At which share of Ti replaced by Ni does the mean nearest-neighbour distance of YTiO3 (Pnma) reach 2.08 Å, within 0.01 Å? Calculations with PBE in the unnamed code can answer this. Runs were possible at a fixed set of settings only. These were 0, 25, 50, 75 and 100 %.

We start at 25 %. The result is 2.05 Å. That is too low. One run does not show which way to go, so we try 50 %. It gives 2.04 Å.

We went the wrong way. At 0 %, on the opposite side, the calculation gives 2.08 Å. That meets the target of 2.08 Å, so the search is over.